This entry follows a search among 15 crystals that contain mercury for an effective hole mass of 0.18 mₑ, to within 0.01 mₑ. Each candidate was calculated in turn with LDA in CP2K. Previous calculations already provide the band gap for all candidates. They are collected in the table.

```
candidate          band gap (eV)
CaMg2Hg3O6 (C2/m)            2.0
ZnCd2HgS4 (Pm)               0.6
Zn5HgTe6 (Cm)                1.0
ZnCdHgTe3 (Imm2)             0.3
MgHgTeSe (Pmm2)              0.4
Cd4HgS5 (Imm2)               0.5
Zr2CdHgS6 (R32)              0.7
Zn3HgSe2S2 (P3m1)            0.6
Mg5HgS6 (P3m1)               1.2
MgCdHgS3 (P3m1)              0.6
Cd5HgS6 (P3m1)               0.5
MgCd3HgS5 (R3m)              0.5
ZnHgS2 (P6_3mc)              0.3
Zn4HgTe5 (R3m)               0.6
Zn2CdHgSeS3 (Pm)             0.4
```

Earlier results for crystals that contain mercury show that those with a larger band gap mostly have a larger effective hole mass. This guides the choice of the next candidate.

1. First in line is ZnCd2HgS4. Its effective hole mass is 0.22 mₑ.
2. Since the value is too high, the next candidate should have a smaller band gap. That is Cd4HgS5, at 0.5 eV, and it yields 0.17 mₑ.

So this is the crystal we were after, and no further candidates need checking.